# The ionisation energy as a search criterion across films with (110) faces

This search covers 14 films with (110) faces. We seek an ionisation energy of 4.925 eV within 0.100 eV. Each candidate is calculated in turn with LAK in VASP. Structural relaxation was done separately, with PBEsol. Earlier calculations give the band gap of each candidate:

| candidate | crystal structure | film | band gap (eV) |
|---|---|---|---|
| YSc4N5(110) | I4/m | 5.1 Å | 1.71 |
| BN(110) | zinc blende | 7.6 Å | 3.32 |
| Li3ICl2(110) | I4/mmm | 13.7 Å | 5.41 |
| AlSb(110) | zinc blende | 19.6 Å | 1.00 |
| Sn2SeS3(110) | Imm2 | 15.7 Å | 1.00 |
| LiI(110) | rock salt | 8.4 Å | 4.26 |
| SiSn(110) | zinc blende | 12.7 Å, H-capped | 1.54 |
| SnSe(110) | – | 8 Å, Se at the surface | 0.98 |
| MgO(110) | rock salt | 10.4 Å | 2.52 |
| ZrSiO4(110) | I4_1/amd | 9.4 Å | 4.82 |
| CdS(110) | – | 10 Å, S at the surface | 2.25 |
| PbSnS2(110) | P4/mmm | 5.9 Å | 1.62 |
| Cd5Te2S3(110) | – | 10 Å, Te at the surface | 1.37 |
| In2SbP(110) | – | 8 Å, Sb at the surface | 0.79 |

This trend holds for films with (110) faces in earlier results: a larger band gap mostly means a higher ionisation energy. It guides the next choice.

For YSc4N5(110), the first candidate, the ionisation energy is 4.176 eV.

Since the value is too low, we try MgO(110). Its band gap of 2.52 eV is larger. The result is 4.917 eV.

The tolerance is met. The search is complete after two runs.